Screening crystals of space group Imma for a target formation energy

Among 11 crystals of space group Imma, we want one with a formation energy of −1.8844 eV/atom, accepting a deviation of up to 0.0700 eV/atom. The candidates are run one by one with PBEsol in Quantum ESPRESSO. For each candidate, the mean nearest-neighbour distance is known from previous calculations, as listed below.

```
candidate  mean nearest-neighbour distance (Å)
MgZnGeS4                                2.4047
Si4C                                    2.1558
MgZnGeO4                                1.8720
K2Li2TeS                                2.8165
SrRuO3                                  2.0727
Pb2SeS                                  2.9801
WMoO6                                   1.8151
ZnAlInO4                                1.9724
Ca3GeS                                  2.7428
TiVRe                                   2.6520
TiSnS4                                  2.4547
```

We let earlier results guide the search. For crystals of space group Imma, those with a larger mean nearest-neighbour distance have mostly shown a higher formation energy. For the first candidate, K2Li2TeS, the result is −1.1399 eV/atom. The result is above the target, which points to a crystal with a smaller mean nearest-neighbour distance. Next is TiSnS4 (2.4547 Å), giving −0.8309 eV/atom. The result for TiSnS4 moved away from the target, against the rule of thumb, so the mean nearest-neighbour distance is not all that counts. Since the value is too high, we picked MgZnGeO4, which has a smaller mean nearest-neighbour distance of 1.8720 Å. The result is −1.9718 eV/atom. From a linear estimate through the last two points, the target corresponds to a mean nearest-neighbour distance near 1.9166 Å. The closest candidate left is ZnAlInO4, at 1.9724 Å, which yields −2.0857 eV/atom. For ZnAlInO4 the value went the wrong way, which shows that the mean nearest-neighbour distance alone does not decide the outcome. Since the value is too low, we picked SrRuO3, which has a larger mean nearest-neighbour distance of 2.0727 Å. The result is −1.8945 eV/atom. With this value inside the tolerance, the search is complete and this crystal is the answer.